## Crystals of space group P-3m1 that contain carbon: finding a match for a target longitudinal speed of sound

We're looking among 13 crystals of space group P-3m1 that contain carbon for one with a longitudinal speed of sound of 8.2 km/s, to within 0.1 km/s. We work through them one by one, using MACE-MPA-0 in MACE.

Earlier calculations give us the volume per atom for each candidate, listed here:

| candidate | volume per atom (Å³) |
|---|---|
| Hf3C2N | 12.2 |
| Ti4In2CO | 14.9 |
| Zr4Nb2CN5 | 11.8 |
| Zr4SeC2S | 16.1 |
| ZrNb2CN2 | 11.6 |
| TiTa2SiC2 | 12.7 |
| TaVC2 | 10.6 |
| VWC2 | 10.0 |
| HfTa2C3 | 11.5 |
| HfNb2CN2 | 11.4 |
| Ti3CN2 | 9.8 |
| ZrTa2SiC2 | 13.8 |
| HfTa2SiC2 | 13.6 |

Earlier results for crystals of space group P-3m1 that contain carbon show that those with a larger volume per atom mostly have a lower longitudinal speed of sound. We can use that to guide the choice.

We start with HfTa2C3, and its longitudinal speed of sound comes out at 6.9 km/s. Too low. Next is Ti3CN2, whose volume per atom is smaller at 9.8 Å³, and it gives 10.1 km/s. From a straight line through the last two results, the target sits at about 10.8 Å³ in volume per atom. Nearest of the remaining candidates is TaVC2 (10.6 Å³), which gives 7.4 km/s. A linear estimate from the last two runs points to a volume per atom of around 10.4 Å³. So next is VWC2, at 10.0 Å³, and the result is 8.2 km/s. This one meets the target of 8.2 km/s within the tolerance, which makes it the crystal we were after.